The target is a Debye temperature of 810.3 K, within 10.0 K. The candidates are 9 crystals of space group P4mm that contain nitrogen. Each run uses SevenNet-l3i5 in SevenNet 0.13.0 on one candidate.

Previous calculations provide the volume per atom of all candidates. The table below lists them.

| candidate | volume per atom (Å³) |
|---|---|
| Ti3NbCN3 | 10.141 |
| NbCr2MoN2 | 11.188 |
| CaTaNO2 | 13.548 |
| SrTaNO2 | 13.716 |
| BaTaNO2 | 14.467 |
| ZrTiNb2N4 | 11.014 |
| HfTi3CN3 | 10.400 |
| Hf3Ti5N8 | 10.550 |
| Ti3VCN3 | 9.578 |

The choice of candidates is guided by earlier results. For crystals of space group P4mm that contain nitrogen, those with a larger volume per atom mostly have a lower Debye temperature.

1. Ti3NbCN3 is calculated first. It gives 764.2 K.
2. The result is too low. So the search turns to a smaller volume per atom. The choice is Ti3VCN3, at 9.578 Å³. Its result is 806.6 K.

This value is close enough to the target. No further crystal is checked.